# Screening of crystals of space group P6_3/mmc for elastic constant C11

Calculations with PET-OMat-S in UPET, made for one candidate at a time, are used to identify which of 16 crystals of space group P6_3/mmc has an elastic constant C11 of 124.5 GPa, within 20.0 GPa. Known from earlier calculations, the mean nearest-neighbour distance of the candidates is as follows.

```
candidate  mean nearest-neighbour distance (Å)
AlInSe3                                 2.5873
Zn3Pt2                                  2.5830
MoB2                                    1.9346
Mg2PtPb                                 2.7375
MgCrN2                                  2.0301
Ga2GeC                                  2.3389
NaNbSe2                                 2.7229
MgSc2N                                  2.4816
VWN2                                    2.1045
AlMo4C3                                 2.2111
Cr2AlN                                  2.1380
ScGa3C3                                 2.1025
Ba3AgN                                  2.9591
Ni3Pd                                   2.5150
CeAl3NiPd                               2.6730
Nb2Co3Ru                                2.5101
```

Previous results show a trend within crystals of space group P6_3/mmc: a larger mean nearest-neighbour distance mostly goes with a lower elastic constant C11. The search uses this to choose.

1. First in line is MgCrN2. Its calculated elastic constant C11 is 514.8 GPa.
2. Too high a result leads to CeAl3NiPd, a candidate with a larger mean nearest-neighbour distance (2.6730 Å). The calculation gives 174.8 GPa.
3. Joining the last two results by a straight line gives a mean nearest-neighbour distance of roughly 2.7681 Å for the target. With a mean nearest-neighbour distance of 2.7375 Å, Mg2PtPb is the closest of those left, and its result is 89.7 GPa.
4. A linear estimate puts the target at a mean nearest-neighbour distance of about 2.7111 Å. Of the remaining crystals, NaNbSe2 is nearest, at 2.7229 Å, and it yields 128.0 GPa.

With this value inside the tolerance, the search is complete after four runs.